# Mean nearest-neighbour distance across crystals that contain antimony and choice of a crystal with the wanted value

Here the question is which of 9 crystals that contain antimony reaches a mean nearest-neighbour distance of 3.0703 Å within 0.0200 Å, answered by calculating one candidate at a time with PBE in VASP.

For each candidate, the known mean atomic mass is given in the following table.

```
candidate           mean atomic mass (u)
AlGa4Sb5 (Imm2)                     91.5
Ga2In2SbN3 (Pm)                     66.6
SrHfSb2Te2 (P4mm)                  127.5
MgRuSb2 (R3m)                       92.2
KSbP2 (Fd-3m)                       55.7
Al3Ga2Sb2As3 (Cm)                   68.9
AlGaInSb3 (Pmn2_1)                  96.1
InAg2Sb (Pmma)                     113.1
AlGaIn2Sb2As2 (Cm)                  90.0
```

Among crystals that contain antimony, a higher mean atomic mass has mostly gone with a larger mean nearest-neighbour distance in earlier results, and the choice of candidates follows this trend.

To begin, AlGaInSb3 is taken, giving a mean nearest-neighbour distance of 2.7229 Å.

Below target. Next is SrHfSb2Te2, chosen for its higher mean atomic mass (127.5 u), with the result 3.0810 Å.

The search thus ends with this crystal, which meets the target within the tolerance.